## A search of crystals that contain titanium for a specified density of states near the Fermi level

Using PBEsol in Quantum ESPRESSO 7.5, we compute the density of states near the Fermi level of 8 crystals that contain titanium one by one until a candidate reaches 1.04 states/eV per atom within 0.01 states/eV per atom.

Earlier calculations provide the volume per atom of each candidate, listed in the following table.

```
candidate           volume per atom (Å³)
Hf2Ti2NbC5 (Imm2)                   11.1
Ti2ZnPd (P4/mmm)                    15.1
ZrTi3N4 (R-3m)                       9.9
TiRuPb2O6 (P4/mmm)                  12.0
TiMoSi4 (Amm2)                      13.8
Zr2HfTiN2 (Pm)                      14.6
Zr2Ti2MoC5 (R3m)                    11.0
HfTiCu2Ge2 (I4mm)                   14.9
```

We select candidates using earlier results for crystals that contain titanium, in which a larger volume per atom mostly accompanies a higher density of states near the Fermi level.

1. The first candidate is HfTiCu2Ge2, whose density of states near the Fermi level comes out at 0.33 states/eV per atom.
2. To bring the value up, we move to Ti2ZnPd, which has a larger volume per atom (15.1 Å³). Its result is 1.04 states/eV per atom.

This crystal fulfils the criterion, which concludes the search.